The problem is to find which of 14 films with (100) faces has an ionisation energy of 4.9 eV, within 0.1 eV. The ionisation energy is calculated with PBEsol in VASP, for one candidate at a time. Earlier calculations provide the band gap for every candidate. These values are collected below.

| candidate | crystal structure | film | band gap (eV) |
|---|---|---|---|
| HgCdTe2(100) | Pmn2_1 | 4.6 Å | 1.905 |
| Bi2Se3(100) | Pnma | 5.8 Å | 0.955 |
| MgZnCdO3(100) | Imm2 | 8.3 Å | 1.004 |
| SnPbOF2(100) | Pmmn | 15.9 Å | 2.352 |
| Zn3SeS2(100) | Imm2 | 9.6 Å | 2.183 |
| ScGaO3(100) | C2/m | 18.8 Å | 3.486 |
| AlGa2Sb3(100) | Imm2 | 4.3 Å | 1.083 |
| GaInTe5(100) | I-4 | 11.9 Å | 0.973 |
| CsCSN(100) | Pnma | 7.9 Å | 4.172 |
| NaZnAs(100) | P4/nmm | 8.2 Å | 0.285 |
| HgTe(100) | zinc blende | 6.9 Å | 0.740 |
| La5As4P(100) | Immm | 4.3 Å | 0.922 |
| AlGa4As3P2(100) | I-4m2 | 3.9 Å | 1.605 |
| BaTe3(100) | P-42_1m | 4.0 Å | 0.617 |

For films with (100) faces, earlier results indicate that the ionisation energy is mostly higher where the band gap is larger. The choice of candidate is guided accordingly.

1. The search starts at Zn3SeS2(100), whose calculated ionisation energy is 5.9 eV.
2. Since the value is too high, the next candidate should have a smaller band gap. We choose La5As4P(100) (0.922 eV), which gives 3.5 eV.
3. A straight line through the last two results puts the target at a band gap of about 1.658 eV. Of the remaining candidates, AlGa4As3P2(100) comes nearest (1.605 eV), and it gives 5.4 eV.
4. The last two results suggest, on a straight line, a band gap of about 1.425 eV. We therefore calculate AlGa2Sb3(100), whose band gap of 1.083 eV is the closest remaining, and obtain 4.9 eV.

This crystal is therefore the one sought, and the search ends here.